At what strain along [100] under uniaxial stress does the mean nearest-neighbour distance of AlInSbP (Pmm2) reach 2.5218 Å, within 0.0006 Å? Calculations with PBEsol in VASP answer this. Calculations can be done for 0, +0.75, +1.5 and +2.25 % and for no other setting.

Start at +0.75 %. This gives 2.5258 Å. The result is too high, and stretching a crystal usually moves its atoms apart. So 0 % is the next setting. It yields 2.5220 Å. Close enough to the target of 2.5218 Å. The search ends after two runs.